## Search among crystals of three elements for a given band gap

This search looked for a crystal among 13 crystals of three elements whose band gap came to 0.485 eV within 0.080 eV, calculating each candidate in turn with revPBE+D3 in SIESTA 5.4.2. The mean atomic mass was already known for every candidate, as listed below.

| candidate | mean atomic mass (u) |
|---|---|
| ZnCdTe2 (P-4m2) | 108 |
| CaZnO2 (P3m1) | 34 |
| ZnHg3Se4 (P-43m) | 123 |
| Al2SbP (Cm) | 52 |
| Al5BiP4 (I-4) | 47 |
| BiSb3Se6 (R3m) | 105 |
| GaIn3As4 (P-43m) | 89 |
| Hg3SeS2 (Imm2) | 124 |
| Ga4SbP3 (P-43m) | 62 |
| MgZnO2 (R3m) | 30 |
| In4GeO8 (C2/m) | 51 |
| AlGaO3 (C2/m) | 29 |
| NaInO2 (R-3m) | 42 |

Earlier results for crystals of three elements had shown that those with a higher mean atomic mass mostly had a smaller band gap. This guided the choice of candidates.

The first candidate, BiSb3Se6, gave a band gap of 0.000 eV.

Since the value was below the target, the search moved to a lower mean atomic mass with GaIn3As4, at 89 u, which gave 0.000 eV.

The value lay below the target. Ga4SbP3, with a lower mean atomic mass of 62 u, was calculated next and gave 0.507 eV.

With this result, the crystal that had been sought was found after three runs.